**Which of the crystals of space group Cm has the wanted shear modulus?**

PET-MAD-S 1.6 calculations in UPET, done one candidate at a time, are used to find which of 9 crystals of space group Cm has a shear modulus within 2.0 GPa of 46.4 GPa. The following table collects the mean nearest-neighbour distance of the candidates, as obtained in earlier calculations.

```
candidate    mean nearest-neighbour distance (Å)
B6AsP5                                    1.9671
Mg2Cd3Te4S                                2.6990
GaSi11                                    2.4693
Si7Ge3Sn2                                 2.4229
TaNbBiAs                                  2.6715
Al3AsP2                                   2.3847
Al2GaSb2P                                 2.4777
GaIn5P6                                   2.4743
Be3Cd4Te6Se                               2.5316
```

For crystals of space group Cm, earlier results suggest that the shear modulus is mostly lower where the mean nearest-neighbour distance is larger. We use this as a guide. We start with Al2GaSb2P, which gives 34.3 GPa. The result is too low. Going to a smaller mean nearest-neighbour distance leads us to Si7Ge3Sn2 (mean nearest-neighbour distance 2.4229 Å), with a result of 42.9 GPa. A linear estimate from the last two results places the target near a mean nearest-neighbour distance of 2.4006 Å. The nearest remaining candidate is Al3AsP2 (2.3847 Å), which yields 44.7 GPa. This crystal meets the target within the tolerance, and no further candidates need to be checked.